This example shows how to search for the biaxial strain in the (010) plane that brings the mean nearest-neighbour distance of ReMo3S8 (Pmm2) to 2.3806 Å, within 0.0008 Å. Each run is a PBE+D3(BJ) calculation in VASP. Runs are possible at -4.5, -3, -1.5 and 0 %, and at no other settings in between or beyond these.

Our first calculation is at 0 %. The result is 2.3921 Å. So far the value is too high. Since stretching a crystal usually moves its atoms apart, the next setting to try is -1.5 %, which gives 2.3862 Å. Using a linear estimate based on the last two runs, the target should lie at about -2.9 %. We try -3 %, the nearest available setting, which gives 2.3810 Å. This is within the tolerance, so the search ends here.

The table below lists every run described above, in the order in which they were carried out.

| strain (%) | mean nearest-neighbour distance (Å) |
|---|---|
| 0 | 2.3921 |
| -1.5 | 2.3862 |
| -3 | 2.3810 |